Task: among 12 crystals that contain beryllium, find one with a minimum direct gap of 3.354 eV ± 0.200 eV. Candidates are calculated one by one with r2SCAN in VASP 6.6.1. The volume per atom of each candidate, taken from earlier calculations, is listed below.

| candidate | structure | volume per atom (Å³) |
|---|---|---|
| HfBeAg2S4 | I-42m | 21.2 |
| Be2SeS | P-4m2 | 15.8 |
| BeSnAs2 | I-42d | 22.3 |
| KBe2BBr2O3 | R32 | 17.9 |
| Zn2BeS3 | R3m | 17.8 |
| BeSiN2 | Pca2_1 | 8.6 |
| BeCdSeS | Pmm2 | 20.9 |
| CaBe2P2 | P-3m1 | 16.1 |
| BeAl2P2S | P-6m2 | 18.6 |
| Zn2BeTeS2 | Imm2 | 20.5 |
| ZnBeHgTe3 | Cm | 28.4 |
| BeSnSb2 | I-42d | 28.3 |

For crystals that contain beryllium, a larger volume per atom has mostly been found together with a smaller minimum direct gap in earlier results. The next candidate was selected on this basis. The search begins with BeSnSb2, which gives 0.501 eV. Since the result is too low, BeAl2P2S follows, its volume per atom being smaller at 18.6 Å³. It gives 1.353 eV. Too low. Next is BeSiN2, whose volume per atom is smaller (8.6 Å³). Result: 5.336 eV. From a straight line through the latest two points, a volume per atom of about 13.6 Å³ is expected. Be2SeS (15.8 Å³) is calculated next: 3.217 eV. This result meets the target of 3.354 eV, so the crystal sought has been found, after four runs.